The task is to find the biaxial strain in the (001) plane that gives Zr2Ni (I4/mcm) a density of 7.40 g/cm³ within 0.01 g/cm³. Each run is an EAM calculation in LAMMPS 22 Jul 2025. Calculations can only be done at -1.6, -0.8, 0, +0.8 and +1.6 %.

The first run is at 0 % and gives 7.51 g/cm³. So far the value is too high. The next setting follows from the fact that stretching a crystal usually lowers its density, which points to +1.6 %. Its result is 7.41 g/cm³. The value is acceptably close to 7.40 g/cm³, so no further runs are needed.